We want to know at what pressure the shortest interatomic distance of SiO2 (rutile) comes to 1.679 Å, give or take 0.006 Å. To find out, we run r2SCAN in the unnamed plane-wave code. Runs can only be done at the following settings: -2, -1, 0, 3, 7, 15, 30, 50, 75 and 100 GPa.

We start at 0 GPa and get 1.760 Å. The result so far is too high. Since pressure usually brings the atoms closer together, the next run uses 3 GPa, which gives 1.756 Å. The linear estimate from the last two runs is about 60.7 GPa. At 50 GPa, the nearest available setting, we get 1.708 Å. A straight line through the last two runs reaches the target at about 78.4 GPa. The nearest setting available is 75 GPa, which gives 1.677 Å. This is within the tolerance of the target, so the search stops here.